We search 13 films that contain indium for a surface energy of 1.35 J/m², within 0.06 J/m², running PBEsol in Quantum ESPRESSO for one candidate at a time.

For each candidate, the mean nearest-neighbour distance from earlier calculations is listed here.

| candidate | crystal structure | film | mean nearest-neighbour distance (Å) |
|---|---|---|---|
| In3SbP2(010) | Imm2 | 19.3 Å | 2.58 |
| BaAl2In2(010) | Imm2 | 4.7 Å | 2.90 |
| Mg4InSb(11-20) | R-3m | 7.1 Å | 2.88 |
| InAlN2(110) | P4/mmm | 6.6 Å | 2.09 |
| InCd2CuS4(100) | I-42m | 5.6 Å | 2.37 |
| AlInCu2O4(11-20) | P-3m1 | 6.1 Å | 1.85 |
| Al3In2As3P2(11-20) | R3m | 8.1 Å | 2.42 |
| YSc2In3N6(100) | C2/m | 9.8 Å | 2.17 |
| In2Ag(101) | I4/mcm | 4.3 Å | 2.84 |
| InSb(110) | zinc blende | 11.5 Å | 2.81 |
| InCd(110) | P4/nmm | 6.7 Å | 3.12 |
| AlIn3N4(11-20) | P3m1 | 8.6 Å | 2.01 |
| ScAl2In3N6(010) | C2/m | 14.1 Å | 2.09 |

Among films that contain indium, a larger mean nearest-neighbour distance has mostly gone with a lower surface energy in earlier results, and this guides which candidate we try. The first candidate is Mg4InSb(11-20), with a surface energy of 0.63 J/m². The result is below the target, which points to a crystal with a smaller mean nearest-neighbour distance. For InCd2CuS4(100), with a mean nearest-neighbour distance of 2.37 Å, the value obtained is 0.85 J/m². That's too low, so next is a crystal with a smaller mean nearest-neighbour distance: AlIn3N4(11-20), at 2.01 Å. It gives 1.39 J/m². This crystal meets the target, and the search ends after three runs.